Finding the pressure at which Cs2Pb2I3Cl3 (P-4m2) reaches a target volume per atom

For Cs2Pb2I3Cl3 (P-4m2), the aim is to find the pressure at which the volume per atom comes to 35.6 Å³, within 0.4 Å³, using r2SCAN+rVV10 calculations in the unnamed code. Only the settings 0, 1.5, 3 and 6 GPa were available for the runs.

First, 1.5 GPa is tried, giving 40.5 Å³. It is known that pressure lowers the volume per atom. With the present value too high, the next run therefore uses 3 GPa, which yields 38.5 Å³. The last two runs, joined by a straight line, place the target at about 5.2 GPa. At 6 GPa, the nearest setting to that, the result is 35.7 Å³. This is within the tolerance, so the search ends here.